## Finding the strain along [001] under uniaxial stress that gives Sr2TiNbO6 (P4/mmm) a chosen density

For Sr2TiNbO6 (P4/mmm), a density of 5.46 g/cm³ is targeted, with a tolerance of 0.01 g/cm³. The strain along [001] under uniaxial stress is varied, and each setting is calculated with PET-MAD-S 1.6 in UPET 0.3.1. The search is restricted to -1.6, -0.8, 0, +0.8 and +1.6 %, since runs are possible at these settings alone.

A first calculation is made at +0.8 %. It yields 5.41 g/cm³. The value obtained so far was too low. It is known that stretching a crystal usually lowers its density. The next run therefore used −0.8 %, on the side this points to. It gave 5.46 g/cm³. The result meets the target of 5.46 g/cm³ within the tolerance. No further run is needed, and the search ends after two runs.